The aim was to find the biaxial strain in its plane at which the film height of Pt2Se3S (single layer) reached 2.71 Å, within 0.01 Å. Each run was a PBEsol calculation in VASP 6.6.1. Only -2, -1, 0, +1 and +2 % were available as settings for the runs.

At 0 %, the first result was 2.67 Å. The value was below the target. With only one run the direction was unknown, so a second run followed at +1 %, giving 2.63 Å. A linear estimate from the last two runs put the target at about -1.0 %, so the next run was at -1 %, the closest setting available. It gave 2.71 Å. This met the target within the tolerance. In all, three runs were made.